I looked for the strain along [001] under uniaxial stress that gives SiO2 (P4_2/mnm) a minimum optical phonon frequency of 220.9 cm⁻¹, allowing 0.5 cm⁻¹ either way. The calculations use PBE in the unnamed plane-wave code. The available runs cover -1, 0, +1 and +2 % and nothing in between.

The run at +2 % comes out at 227.4 cm⁻¹. My first run used a setting at one end of the available range, and the value came out too high. That left only the settings on one side. I ran 0 % next, and it gave 221.2 cm⁻¹. This result meets the target within the tolerance, and two runs were enough.